### Searching crystals of space group Cmmm for a chosen density

The task is to find which of 12 crystals of space group Cmmm has a density of 8.17 g/cm³, within 0.20 g/cm³. We shall calculate the density with rev-vdW-DF2 in VASP 6.6.1, taking one candidate after another. For every candidate we already know the mean atomic mass, as shown in the following table.

```
candidate,mean atomic mass (u)
Nb3Cu,86
H,1
VI2Cl2,75
AuBiCl4,91
NbWO4,57
Nb3Au,119
CdHgH2F2,59
NbGaF8,31
AuBiF4,80
YAuH4,48
HfAg2MoF12,45
PdWO4,59
```

Among crystals of space group Cmmm, a higher mean atomic mass has mostly gone with a higher density in earlier results, and this helps us decide what to try next. First, YAuH4: the calculation gives 7.39 g/cm³. That is too low, so we pick a crystal with a higher mean atomic mass: NbWO4, whose mean atomic mass is 57 u. It gives 8.10 g/cm³. That is close enough to the target of 8.17 g/cm³, so the search ends with this crystal.